At which biaxial strain in the (001) plane does the volume per atom of Sc2GaInN4 (I4/mmm) come to 11.35 Å³, within 0.03 Å³? Calculations with PBE in VASP answer this. The settings that can be run are -1.5, 0, +1.5 and +3 %, and nothing in between.

Starting at +3 %, the result is 11.99 Å³. So far the result is too high, and it is known that stretching a crystal usually gives it more volume. The search therefore continues with 0 % and obtains 11.56 Å³. Taking a straight line through the last two points, the target falls at about -1.5 %. Running at the nearest setting, -1.5 %, gives 11.37 Å³. The target of 11.35 Å³ is now met within the tolerance, and the search is complete.